Screening of crystals of four elements for a chosen band gap

This section looks among 13 crystals of four elements for one whose band gap lies within 0.100 eV of 3.022 eV. Each candidate was calculated in turn with r2SCAN in VASP. The crystal structures were relaxed beforehand with a different method, PBEsol.

The search draws on the known mean atomic mass of each candidate, given in this table.

```
candidate   structure  mean atomic mass (u)
Zr2SiGeO8          Pm                 34.26
Mg2HgSe2S       I-4m2                 73.20
La2YScO6       P4/mmm                 50.77
NaSr2OsS6       Fm-3m                 58.08
TiCdSeO2       P4/mmm                 54.25
Ni3IrSi3Ge         Pm                 65.65
Cs4WSnCl12     P4/mmm                 69.98
Sr2ZrHfO6        Pmm2                 54.09
Li12MoTeN8      P-4m2                 19.04
AlGaAsP            Pm                 50.65
KNbCuN2         P-4m2                 44.71
GaSbTe2Se          C2                105.13
Ga3B3AsN5          Cm                 32.21
```

Earlier results for crystals of four elements show that those with a higher mean atomic mass mostly have a smaller band gap, and I used this to guide the choice.

I began with Cs4WSnCl12, which gave 0.000 eV. This is too low, so I turned to a crystal with a lower mean atomic mass: Li12MoTeN8, whose mean atomic mass is 19.04 u. It gave 3.080 eV. That places the crystal within the tolerance, and the search among the candidates ended there.